Finding the strain along [100] under uniaxial stress that gives BiS2 (C2/m) a target band gap

Using SCAN in VASP, I searched for the strain along [100] under uniaxial stress that gives BiS2 (C2/m) a band gap of 1.12 eV, within 0.01 eV. The crystal structures had been relaxed with PBEsol before these calculations. Only the settings -1.6, -0.8, 0, +0.8 and +1.6 % can be calculated here.

The run at +0.8 % comes first and gives 1.24 eV. As the value is too high and one run leaves the direction open, my second run is at -0.8 %, with 1.11 eV. That is close enough to the target of 1.12 eV, and the search ends here. Between the runs, interpolation gives about -0.677 % for exactly 1.12 eV.